We want a density of 4.069 g/cm³ for GaIn2As3 (Cm), within 0.060 g/cm³. The setting to change is the share of In replaced by Al. All runs are PBE calculations in the unnamed code. Only a fixed set of settings can be used. These are 0, 12.5, 62.5, 75 and 100 %.

We begin with 62.5 % and obtain 4.599 g/cm³. The result is too high, and one run cannot tell us which way to move. At 12.5 % we get 5.137 g/cm³. That step made things worse. We go the other way, to 75 %, which gives 4.439 g/cm³. We moved the right way but not far enough. At 100 % we get 4.094 g/cm³. That is within the tolerance, so the search stops here.

The following table collects the runs described above. The first run made is at the top.

```
share replaced (%),density (g/cm³)
62.5,4.599
12.5,5.137
75,4.439
100,4.094
```